Goal: among 11 crystals of space group Cm that contain phosphorus, one with a formation energy of −0.3313 eV/atom, within 0.0200 eV/atom. I run revPBE+D3(BJ) in CP2K 2026.2 on the candidates one after the other.

Here is the mean nearest-neighbour distance of each candidate, as known from earlier work:

| candidate | mean nearest-neighbour distance (Å) |
|---|---|
| Al6As2PN3 | 2.02 |
| AlIn2AsP2 | 2.44 |
| Ga2AsP | 2.38 |
| GeSnAsP | 2.54 |
| AlGa3In2P6 | 2.37 |
| AlGaIn4As2P4 | 2.45 |
| GaInP2 | 2.40 |
| GaIn2Sb2P | 2.53 |
| Ga2SbP | 2.43 |
| GaAlP2 | 2.34 |
| Ge2SnPbAs2P2 | 2.55 |

I go by a trend among crystals of space group Cm that contain phosphorus: a larger mean nearest-neighbour distance usually comes with a higher formation energy. The first candidate is GaIn2Sb2P, and its formation energy comes out as −0.0817 eV/atom. Above target. Next candidate: GaAlP2, mean nearest-neighbour distance 2.34 Å, which is smaller. It gives −0.5009 eV/atom. The last two results point, along a straight line, to a mean nearest-neighbour distance near 2.42 Å. I ran Ga2SbP, whose mean nearest-neighbour distance is 2.43 Å, and got −0.1713 eV/atom. By a straight line through the last two points, the target lies at a mean nearest-neighbour distance of about 2.39 Å. Of the candidates left, GaInP2 is closest with 2.40 Å. It gives −0.2852 eV/atom. The result is above the target, so I picked AlGa3In2P6, with a smaller mean nearest-neighbour distance of 2.37 Å. Result: −0.3433 eV/atom. Good enough: this crystal meets the target, and it took five runs.